Setting the mean nearest-neighbour distance of C (single layer) by adjusting the biaxial strain in its plane

I ask at which biaxial strain in its plane the mean nearest-neighbour distance of C (single layer) reaches 1.4306 Å, within 0.0020 Å, and answer this with MACE-MPA-0 calculations in MACE 0.3.16. I could only run calculations at -1, 0, +1 and +2 %, so the answer is restricted to these settings.

At +2 %, the first calculation yields 1.4435 Å. At this point my result was too high. It is known that stretching a crystal usually moves its atoms apart, so the next setting I chose was +1 %, and it yielded 1.4294 Å. This is close enough to 1.4306 Å to meet the tolerance, and I stopped there.